At which pressure does Mg2SiO4 (I4/mmm) reach a band gap of 3.887 eV, to within 0.020 eV? This is settled by PBE calculations run in SIESTA 5.4.2. Only 0, 2.5, 5 and 10 GPa are available as settings for the runs.

First run at 0 GPa: 3.450 eV.

Since the opening run already used the extreme setting and fell short, the search can only move one way from here. Running 5 GPa next: 3.682 eV.

Fitting a straight line to the last pair of runs points to about 9.4 GPa. At 10 GPa, the nearest setting on offer, the result is 3.882 eV.

This meets the tolerance. Search finished.